The question is which of 10 crystals of three elements has a shear modulus within 2 GPa of 58 GPa. r2SCAN+rVV10 calculations in VASP are done for one candidate at a time. For each candidate, the volume per atom is already known from earlier calculations and is shown in the table.

```
candidate	structure	volume per atom (Å³)
BaPbBi2	P4/mmm	33.370
Mg2SeS	P-4m2	24.126
GaIn3As4	Pmm2	26.688
Ca3PN	Pm-3m	20.748
Bi2Te2Se	R-3m	33.094
Al5BN6	P-62m	11.742
SnPb3O6	R3	16.594
ZrGeN2	R-3m	12.888
ZrSiO4	I-4m2	11.351
NiSb2O6	P-31m	11.250
```

The choice was guided by earlier results for crystals of three elements, in which a larger volume per atom mostly comes with a lower shear modulus.

The search begins with ZrSiO4, which gives 63 GPa. Too high a value calls for a larger volume per atom. The next candidate, ZrGeN2 with 12.888 Å³, gives 102 GPa. For ZrGeN2, the result moved away from the target despite the rule of thumb. This indicates that volume per atom alone is not decisive. Since the value is too high, the next candidate should have a larger volume per atom. GaIn3As4 (26.688 Å³) is chosen and gives 32 GPa. From the last two results, a linear estimate gives roughly 21.562 Å³ for the volume per atom. The candidate left that comes nearest is Ca3PN (20.748 Å³). It gives 57 GPa. With this result the search is complete: this crystal is the one required.